Objective: find the pressure at which the lattice parameter b of Zn3FeC4 (Immm) reaches 4.22 Å within 0.01 Å. Each run is a PBEsol calculation in VASP. Runs are available only at the following settings: 0, 4, 8 and 12 GPa.

The initial calculation at 0 GPa yields 4.29 Å.
As pressure usually shortens the lattice parameters, a value that is too high indicates on which side to continue. The next run uses 8 GPa and yields 4.24 Å.
Assuming a linear dependence between the last two runs gives 11.2 GPa. The closest setting available, 12 GPa, yields 4.22 Å.
The tolerance is met. No further runs are made.